## Which biaxial strain in the (010) plane brings the band gap of Cd6TeSe5 (Cm) to a set value?

You vary the biaxial strain in the (010) plane for Cd6TeSe5 (Cm) until its band gap comes to 0.83 eV within 0.02 eV. The calculations run in GPAW 26.7.0 with GLLB-SC. The crystal structures were relaxed with r2SCAN before these calculations. You can run the calculation only at 0, +0.75, +1.5 and +2.25 %.

You start at 0 % and obtain 1.04 eV. The first value is too high, and the setting behind it already lies at the edge of the range. The remaining candidates all lie on one side, and +1.5 % comes next. It yields 0.83 eV. This lies within the tolerance, so the search stops.